For Mg3ZnSeS3 (Pmm2), the aim is a band gap of 2.545 eV, within 0.007 eV, and the biaxial strain in the (001) plane needed for it is sought through calculations with WC in SIESTA. Runs could be performed at -3, -2, -1 and 0 % and at no other settings.

At 0 %, the first run yields 2.593 eV.

With the first run placed at the extreme end of the range and its result too high, the search could only move in one direction. −2 % was therefore tried next, giving 2.532 eV.

The target lies between the results at −2 % and 0 %, so the next run is at −1 %, between the two. It gives 2.565 eV.

Although the results for −2 % and −1 % enclose the target of 2.545 eV, neither lies within the tolerance, and no setting between them is available. The nearer one, −2 %, gives 2.532 eV. Interpolating linearly suggests a setting of about −1.6 %.

In the table that follows, the runs discussed above are given in chronological order.

| strain (%) | band gap (eV) |
|---|---|
| 0 | 2.593 |
| −2 | 2.532 |
| −1 | 2.565 |